For NiPdSi (P-62m), which thickness of a film with (10-10) faces brings the mean nearest-neighbour distance to 2.312 Å, within 0.001 Å? We calculate it with PBEsol, using VASP 6.6.1. The settings we can actually compute are 5.3, 10.6, 15.8 and 21.1 Å, and no others.

Run one, at 10.6 Å: 2.329 Å. This is above the target, and one run is not enough to know which way to move. At 21.1 Å the result is 2.341 Å.

We stepped the wrong way, so we turn around to 5.3 Å. The result is 2.312 Å. That is inside the tolerance. No further runs are needed.

Laid out in one table, in the order they were done, the runs look like this:

```json
[
  {"thickness (Å)": 10.6, "mean nearest-neighbour distance (Å)": 2.329},
  {"thickness (Å)": 21.1, "mean nearest-neighbour distance (Å)": 2.341},
  {"thickness (Å)": 5.3, "mean nearest-neighbour distance (Å)": 2.312}
]
```